### Finding the thickness of a film with (110) faces at which Ti2Cd (I4/mmm) reaches a target work function

At what thickness of a film with (110) faces is the work function of Ti2Cd (I4/mmm) 3.85 eV, to within 0.01 eV? We find out with PBE calculations in CP2K 2026.2. Runs are possible only at 4.1, 6.1, 8.1 and 10.1 Å.

We start at 8.1 Å and get 3.81 eV. The value lies below the target, and a single point gives no direction. We therefore try 4.1 Å and get 3.57 eV. The change goes the wrong way. On the other side, at 10.1 Å, the value is 3.84 eV. This lies within the tolerance, so the search ends after three runs.